Searching crystals of space group P-3m1 for a crystal with a given shear modulus

We calculate the shear modulus of 13 crystals of space group P-3m1 one by one with SevenNet-0 in SevenNet 0.13.0 until one reaches 29.5 GPa within 4.0 GPa.

Earlier calculations provide the mean nearest-neighbour distance of each candidate, listed below.

```
candidate,mean nearest-neighbour distance (Å)
Zr7VN8,2.29
LaSc2BiO6,2.15
BaGa3Sn2,3.02
TiTaNbC3,2.21
Mg3Bi2,3.02
Ti4Fe2CN,2.22
Ti2MoN3,2.13
Nb4BTe2C,2.44
BaSr2Ti3O9,2.14
TaMoC2,2.24
HfWN2,2.21
Mn3Co2Ni,2.48
AlNi4As3,2.41
```

The search relies on earlier results for crystals of space group P-3m1, in which a larger mean nearest-neighbour distance mostly comes with a lower shear modulus. The first candidate is Mg3Bi2, and its shear modulus comes out at 9.6 GPa. Too low. We therefore turn to Mn3Co2Ni, whose mean nearest-neighbour distance is smaller at 2.48 Å, and obtain 31.1 GPa. With this result the crystal matches 29.5 GPa, and the search stops after two runs.